Target: a surface energy of 0.38 J/m², within 0.06 J/m². The candidates are 14 films with (001) faces. We run PET-OMat-S calculations in UPET, one crystal after another.

The mean nearest-neighbour distance of every candidate is already known from earlier calculations. Here they are.

```
candidate        crystal structure    film  mean nearest-neighbour distance (Å)
In(001)                        fcc  21.6 Å                               3.3569
CdSe2(001)                    Pa-3   6.7 Å                               2.5157
Ni2SiGe(001)                  P2_1  13.8 Å                               2.3277
Fe(001)                        bcc   4.3 Å                               2.4332
PtSi(001)                     Pnma  14.8 Å                               2.4329
NiAs2(001)                    Pnnm   8.8 Å                               2.2995
MgTe(001)                rock salt  14.9 Å                               2.9167
KFeSe2(001)                   C2/c  10.4 Å                               2.5622
Ta2ZnO6(001)              P4_2/mnm   9.2 Å                               1.8791
FeSbTe(001)                 P2_1/c  11.7 Å                               2.4895
Hf2TiCN2(001)               I4/mmm   6.9 Å                               2.1938
NiPd2IrGe2(001)              P-4m2  12.7 Å                               2.4994
K(001)                         bcc  13.0 Å                               4.5375
ZrHfO4(001)                 P2_1/c  10.7 Å                               2.0180
```

The choice is guided by earlier results for films with (001) faces. They show that a larger mean nearest-neighbour distance mostly comes with a lower surface energy.

Candidate 1 is FeSbTe(001). It gives 0.68 J/m². This is too high. So we pick a crystal with a larger mean nearest-neighbour distance: MgTe(001), at 2.9167 Å. It gives 0.24 J/m². From a linear estimate, the target sits at a mean nearest-neighbour distance of about 2.7808 Å. KFeSe2(001) (2.5622 Å) is the closest candidate left. We get 0.37 J/m². This is the crystal the search was after. It took three runs to find it.